**How to search crystals that contain niobium for a target density of states near the Fermi level**

We have 11 crystals that contain niobium, and we want to find one with a density of states near the Fermi level of 0.397 states/eV per atom, within 0.020 states/eV per atom. The density of states near the Fermi level is calculated with PBE in Quantum ESPRESSO, one candidate at a time.

Here are the candidates together with their volumes per atom, taken from earlier calculations.

```
candidate           volume per atom (Å³)
NbAl (R-3m)                        17.38
Nb3Rh (Pm-3n)                      17.20
NbAlN2 (P3m1)                      12.15
TaNb3N4 (R-3m)                     10.81
Ta4NbC5 (I4/mmm)                   11.21
HfTa2NbN4 (Cmmm)                   10.99
Ti2Nb2CN (Pm)                      13.32
Zr3Nb2C5 (I4/mmm)                  12.31
Nb2MoN3 (P-6m2)                    10.67
NbAs (rock salt)                   18.38
Nb3Ga (Cu3Au type)                 17.32
```

Let us use what is already known about crystals that contain niobium. For these crystals, earlier results show that a larger volume per atom mostly comes with a higher density of states near the Fermi level, and this helps us decide which candidate to try. We begin the search with Nb3Ga. The result is 1.192 states/eV per atom. Since the value exceeds the target, the next candidate should have a smaller volume per atom. The calculation for Nb2MoN3, whose volume per atom is 10.67 Å³, gives 0.391 states/eV per atom. This lies close enough to 0.397 states/eV per atom, so the search ends with this crystal after two runs.